Using r2SCAN in GPAW 26.7.0, we look for the pressure that brings the volume per atom of Rb2Se (antifluorite) to 36.421 Å³, within 0.300 Å³. We treat the settings as a discrete list: 0, 1, 2 and 4 GPa. A run at any value outside this list is not possible.

We begin at 0 GPa, which gives 43.200 Å³. The value so far is too high. Since pressure lowers the volume per atom, we move to 1 GPa, which gives 40.837 Å³. The last two runs, joined by a straight line, put the target at about 2.9 GPa. We take 2 GPa as the nearest setting and find 39.023 Å³. We fit a straight line to the last two runs and read off about 3.4 GPa. The run at 4 GPa, nearest to that, gives 36.327 Å³. That value lies close enough to the target, 36.421 Å³, and we stop after four runs.